We look for a maximum zone-centre phonon frequency without LO shift of 362.4 cm⁻¹, within 40.0 cm⁻¹, among 12 crystals that contain phosphorus. Each candidate is calculated in turn with PET-OMat-S+D3(BJ) in UPET 0.3.1.

Below, the candidates are listed with their known mean atomic masses.

| candidate | structure | mean atomic mass (u) |
|---|---|---|
| AlB5P3N3 | Amm2 | 18 |
| In3AsP2 | Cm | 80 |
| Al3In2AsP4 | R3m | 51 |
| Al4Sb2AsP | I-42m | 57 |
| Mg2PI | R-3m | 52 |
| B2PN | P-6m2 | 17 |
| TaNbP2 | C2 | 84 |
| Ga2In2Sb2AsP | Pm | 90 |
| Al2PBrCl2 | P2/m | 39 |
| In4As3P | R3m | 89 |
| Al12BiSb2As3P6 | P1 | 49 |
| In2B3PN4 | Imm2 | 35 |

In previous results for crystals that contain phosphorus, the maximum zone-centre phonon frequency without LO shift is mostly lower when the mean atomic mass is higher. That trend guides which candidate to try.

For B2PN, the first candidate, the result is 1333.7 cm⁻¹. Too high, so a higher mean atomic mass is wanted next. In3AsP2, with 80 u, gives 322.5 cm⁻¹. That matches the target 362.4 cm⁻¹ within the tolerance, and the search ends after two runs.